Calculations with optB88-vdW in SIESTA determine at which biaxial strain in the (001) plane the Fermi velocity of Ir (fcc) reaches 7.2 ×10⁵ m/s within 0.1 ×10⁵ m/s. Computations were restricted to -3, -1.5, 0, +1.5 and +3 %.

We start at -1.5 %, which gives 7.8 ×10⁵ m/s. This exceeds the target, and a single point does not show which way to move. A run at +1.5 % gives 7.4 ×10⁵ m/s. A linear estimate from the last two runs puts the target at about +3.0 %. The nearest setting available is +3 %, which gives 7.1 ×10⁵ m/s. The target of 7.2 ×10⁵ m/s is thus met within tolerance, after three runs.